Our candidates are 11 crystals that contain aluminium. The goal is a density of states near the Fermi level of 0.61 states/eV per atom, within 0.02 states/eV per atom. Each calculation uses LDA in ABINIT 10.8.3 and covers one crystal. Before these calculations, the structures had been relaxed with r2SCAN. Each candidate comes with a known mean atomic mass, listed here:

| candidate | structure | mean atomic mass (u) |
|---|---|---|
| TaCrAlC | P-3m1 | 68 |
| AlGaAsN | R3m | 46 |
| TiAlWMo | P4mm | 89 |
| AlMo | Cmmm | 61 |
| BaAl2SnO6 | P4/mmm | 41 |
| NbAlRh2 | P4/mmm | 81 |
| Al3Cu2 | P-3m1 | 42 |
| TiNbAlW | P4mm | 88 |
| ZrAl3 | I4/mmm | 43 |
| TiTaAlW | P4mm | 110 |
| Al2AsN | P-4m2 | 36 |

To choose, we use what earlier results show for crystals that contain aluminium. Those with a higher mean atomic mass mostly have a higher density of states near the Fermi level as well.

1. First candidate: TaCrAlC. Its density of states near the Fermi level is 0.47 states/eV per atom.
2. That is too low. So next we pick a crystal with a higher mean atomic mass: TiNbAlW, at 88 u. It gives 0.57 states/eV per atom.
3. From the last two results, a straight line points to a mean atomic mass of roughly 96 u. We take TiAlWMo, with 89 u, as the closest. It gives 0.60 states/eV per atom.

That is close enough to 0.61 states/eV per atom. This crystal is the one we wanted.